The target is a band gap of 3.02 eV, within 0.20 eV. The candidates are 14 crystals of four elements. They are calculated one after the other with r2SCAN in GPAW. The crystal structures were relaxed beforehand with LDA.

The mean atomic mass is known for every candidate. It is given below:

```
candidate	structure	mean atomic mass (u)
K2SnAs2S6	P-3	49
La2RuBiO6	Fm-3m	68
Na2Hg2TeC	P-6m2	98
AlGaSbAs	Pm	73
K5AuAsP	P6_3mc	62
TiTa5Al2C4	P3m1	88
Sc2TiGeO6	R3	31
LaYSi2O7	C2	36
BaCuSF	P4/nmm	63
Ga3InAs3P	Pm	72
Ba2ZrHfO6	Fm-3m	64
AlCdS2Cl	P2/m	48
YSc2InN4	Pmm2	44
Sr2ZrTiO6	Fm-3m	41
```

We rely on a trend seen in crystals of four elements. There, the band gap is mostly smaller when the mean atomic mass is higher. The trend applies only to crystals of four elements.

AlGaSbAs is calculated first and gives 0.23 eV.

Too low. Next comes LaYSi2O7, whose mean atomic mass is lower at 36 u. Its result is 5.52 eV.

Drawing a straight line through the last two points gives a mean atomic mass near 53 u. K2SnAs2S6, at 49 u, is the nearest remaining choice. It yields 1.75 eV.

The last two results, joined by a straight line, suggest a mean atomic mass of about 45 u. Next is YSc2InN4, whose mean atomic mass of 44 u comes nearest. It gives 1.15 eV.

YSc2InN4 does not follow the rule of thumb. Its result lies further from the target. The mean atomic mass is clearly not the only factor, and the search goes on. Since the result is too low, the next choice is Sr2ZrTiO6, with a lower mean atomic mass of 41 u. The calculation gives 3.03 eV.

This crystal meets the target. No further candidates are needed.